Using PBEsol in VASP, we calculate the density of 10 crystals of space group P4/nmm that contain nitrogen one at a time until one reaches 7.4 g/cm³, within 0.3 g/cm³.

The table below gives the mean atomic mass of each candidate, which is already known.

```
candidate  mean atomic mass (u)
LaNiBN                     55.6
MgZnCd4N4                  59.5
YScN2                      40.5
CaSnBN                     45.9
TaNbN                      96.0
LuN                        94.5
LaYN2                      64.0
TiTaN                      80.9
MgGaN                      36.0
NbRuN                      69.3
```

For crystals of space group P4/nmm that contain nitrogen, earlier results indicate that the mean atomic mass and the density mostly rise together, with a higher mean atomic mass going with a higher density. We let this guide the search. We start with NbRuN and obtain a density of 9.3 g/cm³. That is too high, so the next candidate should have a lower mean atomic mass: LaNiBN, with 55.6 u, which gives 7.3 g/cm³. This crystal satisfies the target of 7.4 g/cm³, which ends the search.